The goal is a band gap of 0.64 eV, with a tolerance of 0.10 eV. We go through 11 crystals of four elements one at a time and calculate the band gap with HSE06 in the unnamed plane-wave code. The table below collects the mean nearest-neighbour distance of the candidates from earlier calculations.

```
candidate           mean nearest-neighbour distance (Å)
Ba2ZnAsN (P2_1/m)                                 2.357
LaBiTeO2 (I4mm)                                   2.561
LaGa2Ag3O6 (C2/m)                                 2.071
GaInCu2S4 (I-4)                                   2.330
Ga3InBSb5 (R3m)                                   2.563
BaSr3CaO5 (Cm)                                    2.476
Zn3Be2SeS4 (I-4m2)                                2.253
Ba2Sc3GaO8 (P3)                                   2.011
Li2HgPbTe4 (I-42m)                                2.763
SrCaGe2O6 (P4/mmm)                                2.036
CdSnPb2Se4 (R3m)                                  2.976
```

The choice follows a trend in earlier results for crystals of four elements: where the mean nearest-neighbour distance is larger, the band gap is mostly smaller.

For the first candidate, LaBiTeO2, the calculation yields a band gap of 1.42 eV.

This is too high, so the next candidate has a larger mean nearest-neighbour distance: Li2HgPbTe4, at 2.763 Å. It gives 0.64 eV.

That identifies the crystal in question, which ends the search after two runs.